The aim is to find the share of Si replaced by Ge at which the Young's modulus of Si (diamond) reaches 130.31 GPa, within 2.00 GPa, using r2SCAN calculations in the unnamed code. The available settings are 0, 25, 50, 87.5 and 100 %, and runs at settings in between are not possible.

The first run, at 50 %, gives 152.98 GPa. That is too high, and one run does not show which way to go, so a second run follows at 87.5 %. It gives 136.89 GPa.

Next comes 100 %, further along the same direction, because the last step was too small. The result is 131.24 GPa. That is close enough to 130.31 GPa, and the search stops after three runs.